# Finding the strain along [001] under uniaxial stress that gives Si3Ge3Sn4 (Imm2) a chosen volume per atom

At which strain along [001] under uniaxial stress does the volume per atom of Si3Ge3Sn4 (Imm2) come to 27.28 Å³, within 0.02 Å³? The following runs with PBE in VASP 6.6.1 settle this. Runs are limited to -1.5, -0.75, 0, +0.75 and +1.5 %, and no other setting can be chosen.

A first run at 0 % yields 27.46 Å³. The current value is too high. Since stretching a crystal usually gives it more volume, the next setting has to lie on the side that corrects this, which is −0.75 %. It gives 27.38 Å³. A straight line through the last two runs reaches the target at about −1.69 %. The nearest setting available is −1.5 %, which gives 27.29 Å³. Since this is close enough to 27.28 Å³, within the tolerance, no further runs are needed. The search took three runs in total.